Our goal here is a density of 7.671 g/cm³ for BaCaHf2O6 (I-42m), within 0.010 g/cm³. We vary the pressure and calculate each setting with r2SCAN+D3(BJ)-ATM in the unnamed code. We can only run calculations at 0, 1.5, 3 and 4.5 GPa, so those are the settings we have to work with.

Our first try is at 1.5 GPa, and it comes out at 7.744 g/cm³. Right now we are too high. Here the physics helps: pressure raises the density. That points us to 0 GPa, which gives 7.675 g/cm³. We are within the tolerance now, so we can stop. In total it takes two runs.